**The density across crystals that contain platinum and the search for a desired value**

There are 10 crystals that contain platinum to choose from, and the aim is a density of 8.64 g/cm³, within 0.50 g/cm³. Each candidate's density is computed separately at the PET-OMat-S level in UPET. The mean atomic mass is already known for every candidate and is listed in the following table.

| candidate | structure | mean atomic mass (u) |
|---|---|---|
| Pt6Te5S | Cm | 153.38 |
| Rb4PdPtC4 | C2/m | 69.14 |
| FePd2Pt | Heusler | 115.94 |
| LiPd3Pt6 | Pm | 149.67 |
| Pd5Pt3Si8 | Cm | 83.88 |
| PtSi | P2_13 | 111.58 |
| Pt3Ir | P-6m2 | 194.37 |
| Ni4Pt3RuSi8 | Pm | 71.61 |
| Al6NiPt | P-6m2 | 51.96 |
| CuPtIr | P3m1 | 150.28 |

The choice is guided by earlier results for crystals that contain platinum, in which the density is mostly higher where the mean atomic mass is higher.

First in line is Rb4PdPtC4, with a calculated density of 4.22 g/cm³.

As the result falls short of the target, the next candidate should have a higher mean atomic mass. PtSi, with 111.58 u, yields 12.06 g/cm³.

A linear estimate places the target at a mean atomic mass of about 93.07 u, and the remaining candidate nearest to it is Pd5Pt3Si8, whose mean atomic mass is 83.88 u. Its result is 9.17 g/cm³.

On a linear estimate from the last two results, the target corresponds to a mean atomic mass of roughly 78.80 u. The closest remaining candidate is Ni4Pt3RuSi8, at 71.61 u, which yields 8.71 g/cm³.

This is the crystal that was sought, and the search ends after four runs.